### Which pressure gives TaNb2AsO10 (Pm) the band gap we want

The task is to find the pressure at which TaNb2AsO10 (Pm) has a band gap of 0.158 eV, within 0.004 eV. I use PBEsol calculations in GPAW for it. These values use structures that I first relax with r2SCAN. I can run the calculations at 0, 4, 8, 12 and 16 GPa and at no other settings.

My first run is at 4 GPa. It gives 0.170 eV. The value is too high. With only one run I cannot tell the direction, so I try 8 GPa next and get 0.203 eV. The last step goes the wrong way, so I try 0 GPa, on the other side. It gives 0.160 eV. That is within the tolerance, and the search stops here.